We looked for a crystal with a Young's modulus of 181 GPa, within 8 GPa, among 14 crystals of space group R-3m that contain oxygen. Each candidate was calculated in turn with SevenNet-0 in SevenNet.

Previous calculations supplied the formation energy of all candidates, which are set out in the following table.

```
candidate    formation energy (eV/atom)
KSbO2                            -1.272
Sr2Pt3O8                         -1.335
Mg3ZnSi2O8                       -2.580
Ca3Ta4SnO14                      -2.877
Zn2AlGa3O8                       -2.015
Sc3Zn2AlO8                       -2.838
Rb2PbSeSO6                       -1.447
KBiO2                            -1.356
Mg2ZnCdO4                        -1.928
Zr3NbO8                          -3.059
Na2Sn2O3                         -1.382
CaTa4Sn3O14                      -2.463
Zr2NO                            -1.977
KAsO2                            -1.046
```

In choosing among the candidates, use was made of earlier results for crystals of space group R-3m that contain oxygen: those with a higher formation energy had mostly shown a lower Young's modulus.

The first candidate was KAsO2, whose Young's modulus came out at 111 GPa. Too low a value led to Mg2ZnCdO4, whose formation energy of -1.928 eV/atom was lower. The calculation gave 155 GPa. By a linear estimate through the last two results, the target lay at a formation energy of about -2.449 eV/atom. Of those not yet calculated, CaTa4Sn3O14, at -2.463 eV/atom, came closest. It gave 193 GPa. This was too high, so a crystal with a higher formation energy was taken next: Zn2AlGa3O8, whose formation energy was -2.015 eV/atom. It gave 183 GPa. This crystal was therefore the one sought, and the search ended after four runs.